Search among crystals that contain magnesium for a given band gap

Using r2SCAN in VASP 6.6.1, the band gap is calculated for candidates from 12 crystals that contain magnesium in turn until one lies within 0.1 eV of 4.8 eV.

The following values of the mean nearest-neighbour distance come from earlier calculations on the candidates.

```
candidate            mean nearest-neighbour distance (Å)
CaMg2S3 (P-3m1)                                     2.65
Mg2ZnCdSe4 (C2/m)                                   2.72
MgZnPbSe3 (P3m1)                                    2.59
K2MgC2O6 (R-3m)                                     1.63
MgCd2O3 (P3m1)                                      2.08
MgCu2SiSe4 (Pmn2_1)                                 2.36
Mg3Te2S (C2/m)                                      2.78
MgPbSe2 (I4/mcm)                                    2.77
Mg2ZnHgTe3S (Pmm2)                                  2.60
Lu2MgTiO6 (P4/mmm)                                  2.02
CsMgBiH6 (P3m1)                                     1.94
Mg3As2 (Pn-3m)                                      2.67
```

The candidates are crystals that contain magnesium. For such crystals that contain magnesium, earlier results link a larger mean nearest-neighbour distance with a smaller band gap in most cases. The choice relies on this link. For the first candidate, CaMg2S3, the band gap comes out as 3.3 eV. To bring the value up, MgCd2O3 is calculated next, with a smaller mean nearest-neighbour distance of 2.08 Å. It yields 0.7 eV. Contrary to the expected trend, MgCd2O3 moved the value away from the target. The mean nearest-neighbour distance is therefore not the only factor, and the search goes on. To bring the value up, K2MgC2O6 is calculated next, with a smaller mean nearest-neighbour distance of 1.63 Å. It yields 4.8 eV. This crystal is the one that was looked for, and the search ends here.